# Searching crystals of space group P2_1/c for a wanted minimum direct gap

To find a minimum direct gap of 2.0 eV within 0.1 eV among 12 crystals of space group P2_1/c, we calculated the candidates one at a time with PBEsol in VASP 6.6.1. Here is the mean atomic mass of every candidate, known beforehand:

```
candidate  mean atomic mass (u)
Y2Si2O7                   31.45
LiAgF4                    31.80
NbAlO4                    30.65
ScAl2BiO6                 40.39
BiPO4                     50.66
SrLa2SnO6                 58.01
Au2BiS3                  116.52
HgPtO2                   106.92
La2MgTiO6                 44.60
NaBS2                     24.48
IrP2                      84.72
PdPtSe4                  102.90
```

Earlier results for crystals of space group P2_1/c show that those with a higher mean atomic mass mostly have a smaller minimum direct gap. This helps decide which candidate to try next.

The search begins with ScAl2BiO6, at 1.8 eV. The result is below the target, so the next candidate should have a lower mean atomic mass. LiAgF4, with 31.80 u, comes out at 1.6 eV. The rule of thumb fails for LiAgF4, whose result is further from the target. So the mean atomic mass alone isn't enough, and the search continues. Since that is too low, we pick NaBS2, whose mean atomic mass is lower at 24.48 u. Its result is 2.0 eV. This is the crystal the search was after, found after three runs.